**Determination of the strain along [1-100] under uniaxial stress that yields a prescribed density in TiTaC2 (R-3m)**

The strain along [1-100] under uniaxial stress at which the density of TiTaC2 (R-3m) reaches 9.74 g/cm³, within 0.01 g/cm³, is sought here by calculations with SevenNet-0 in SevenNet. The settings considered here are restricted to -0.8, 0, +0.8 and +1.6 %.

The search is begun at 0 %, where 9.78 g/cm³ is found. It is known that stretching a crystal usually lowers its density. With the current value too high, the calculation was therefore repeated at +0.8 %, which yielded 9.75 g/cm³. The target is thus reached within the tolerance, and the search was completed after two runs.